Calculations with PBEsol in Quantum ESPRESSO were used to determine the biaxial strain in the (001) plane for which Li2S (antifluorite) reaches a volume per atom of 15.33 Å³, within 0.05 Å³. Calculations are available only at -2, -1, 0, +1 and +2 %, so the answer is limited to these settings.

We started at 0 %, which gives 15.07 Å³.

Given that stretching a crystal usually gives it more volume, a value that is too low points toward +2 %, and the run there gave 15.54 Å³.

From a straight line through the two latest points, the target should lie at about +1.1 %. The closest setting, +1 %, gives 15.30 Å³.

The target, 15.33 Å³, is thus reached within the tolerance after three runs, and the search ends.